This section seeks the biaxial strain in the (001) plane that brings the volume per atom of HgSnH2O4 (Pmc2_1) to 10.809 Å³, within 0.020 Å³. The calculations are done with PBEsol in VASP. Only the settings -1, 0, +1 and +2 % were available for the runs.

First, 0 % is tried, giving 10.933 Å³.

It is known that stretching a crystal usually gives it more volume. With the present value too high, the next run therefore uses −1 %, which yields 10.817 Å³.

Here the tolerance is met, and the search stops after two runs in total.